Calculations with r2SCAN in the unnamed plane-wave code, made for one candidate at a time, are used to identify which of 9 crystals of space group P3m1 that contain nitrogen has a density of 3.4 g/cm³, within 0.1 g/cm³.

Each candidate's mean atomic mass, known beforehand, is given in the following table.

```
candidate     mean atomic mass (u)
Nb2W2CN3                      75.9
YSc4BN6                       30.3
ZnGeN2                        41.5
ScAlIn4As4N2                  71.6
ScAlN2                        25.0
B2PN                          16.7
YAlBN3                        28.1
AlIn4BN6                      48.4
YAl2Ga3N6                     36.3
```

Among crystals of space group P3m1 that contain nitrogen, a higher mean atomic mass has mostly gone with a higher density in earlier results. The choice of candidate follows this. Calculation begins with B2PN, which gives 3.1 g/cm³. A higher mean atomic mass is needed after this low result, and ScAlN2, at 25.0 u, is calculated next, giving 3.4 g/cm³. Since its value falls within the tolerance, this crystal is the one sought.